This search looks for an effective hole mass of 0.368 mₑ, within 0.050 mₑ, among 10 crystals that contain oxygen. Each candidate is calculated in turn with r2SCAN+D4 in VASP. All structures had been relaxed with PBEsol before these calculations. Previous calculations provide the minimum direct gap for all candidates. The table below collects them.

\begin{tabular}{lr}
\hline
candidate & minimum direct gap (eV) \\
\hline
AlGaIn2O6 (R3) & 3.035 \\
NaCu3O2 (R-3m) & 1.530 \\
La2MgO4 (I4/mmm) & 3.035 \\
Cu3AuO2 (R-3m) & 0.624 \\
Mg2ZnCdO4 (P4mm) & 2.774 \\
CaZnCd2O4 (Amm2) & 0.951 \\
CsInO2 (P6\_3/mmc) & 2.737 \\
CuSbSeO (R3m) & 1.188 \\
LiCu3O2 (R-3m) & 1.492 \\
Cs2IBrO6 (Cm) & 3.466 \\
\hline
\end{tabular}

In earlier results for crystals that contain oxygen, a larger minimum direct gap usually accompanies a larger effective hole mass. Candidates are chosen with this in mind.

The first candidate is LiCu3O2. Its effective hole mass comes out as 0.553 mₑ. The result is too high. We therefore pick a crystal with a smaller minimum direct gap: CuSbSeO, at 1.188 eV. It gives 0.474 mₑ. A linear estimate from the last two results suggests a minimum direct gap near 0.780 eV. The closest remaining candidate is Cu3AuO2, with 0.624 eV. Its result is 0.390 mₑ. It matches 0.368 mₑ within the tolerance. The search ends after three runs.